For 14 crystals of three elements, the task is to find one whose band gap equals 7.91 eV within 0.20 eV, by calculating the band gap of single candidates in GPAW with PBE0@PBE. Prior to these calculations, the structures had been relaxed using PBE.

The mean atomic mass is known for all candidates, as shown in the table.

```
candidate	mean atomic mass (u)
MgCd3Te4 (P3m1)	108.99
CsPbCl3 (Pnma)	89.29
Ta3NbO10 (Pm)	56.84
BaMgTe4 (P2_1/c)	112.01
AlInO3 (R-3c)	37.96
Zn4Se3S (Cm)	66.31
CaCO3 (R-3c)	20.02
ZrSiO4 (P2/c)	30.55
Li2SnN2 (P-3m1)	32.12
LuNbO4 (P2_1)	55.31
ZnCdTe2 (R3m)	108.25
La2SO2 (P-3m1)	68.38
LaGaO3 (P6_3/mmc)	51.33
ZnSnS3 (R3c)	56.05
```

The choice of candidates is guided by earlier results for crystals of three elements, in which a higher mean atomic mass mostly goes with a smaller band gap.

MgCd3Te4 was calculated first and yielded 2.28 eV.

To bring the value up, the next pick had a lower mean atomic mass. It was CaCO3, whose mean atomic mass was 20.02 u, and the result was 7.93 eV.

The value falls within the tolerance, so the search was stopped at this crystal.